**A target Young's modulus among crystals that contain gallium**

Which of 16 crystals that contain gallium has a Young's modulus of 96 GPa, within 5 GPa, is determined by calculating the Young's modulus for one candidate at a time with PET-OMat-S in UPET. The formation energy of each candidate is known from earlier calculations and is listed below.

| candidate | structure | formation energy (eV/atom) |
|---|---|---|
| AlGa2As3 | Cm | -0.3807 |
| GaIn3N4 | P-43m | -0.0722 |
| Zr2GaSi3 | C2/m | -0.6214 |
| ZrNb2Ga9 | C2/m | -0.3407 |
| Sc6AlGaC2 | P4/mmm | -0.6535 |
| AlGaCu | R-3m | -0.1387 |
| Al3GaIn4As8 | I-4m2 | -0.3226 |
| AlGa5As3P3 | Cm | -0.3927 |
| Al2Ga5InSb2P6 | Fmm2 | -0.3331 |
| Al3GaIn4N8 | Cm | -0.5111 |
| AlGaNiRu | P4mm | -0.5162 |
| GaInSbN | P4/mmm | 0.6563 |
| Zr2GaInN4 | Cmmm | -0.6931 |
| AlGa2As2N | Imm2 | -0.3044 |
| GaInBiP | R3m | -0.0915 |
| Sc5GaN6 | C2/m | -1.6265 |

For crystals that contain gallium, earlier results indicate that the Young's modulus is mostly lower where the formation energy is higher. Candidates are chosen accordingly.

For GaInBiP, the first candidate, a Young's modulus of 61 GPa is obtained.

A lower formation energy is sought because the last value is too low. The candidate Al2Ga5InSb2P6 (-0.3331 eV/atom) is taken and gives 95 GPa.

With 95 GPa, Al2Ga5InSb2P6 meets the target of 96 GPa after two runs.